## Tuning the lattice parameter a of CaTiO3 (cubic perovskite) by pressure

The aim was to find the pressure that brings the lattice parameter a of CaTiO3 (cubic perovskite) to 3.7889 Å, within 0.0050 Å. I calculated it with MACE-MPA-0 in MACE. I can only run the calculation at the following settings: 0, 4, 8, 12 and 16 GPa.

I started at 0 GPa, which gives 3.8887 Å.

The current value is too high. From physics, pressure usually shortens the lattice parameters. The next setting is therefore 8 GPa, and there the value is 3.8359 Å.

The linear estimate from the last two runs is about 15.1 GPa. I used 16 GPa, the nearest setting available, and it gives 3.7909 Å.

This is within the tolerance, so I ended the search here.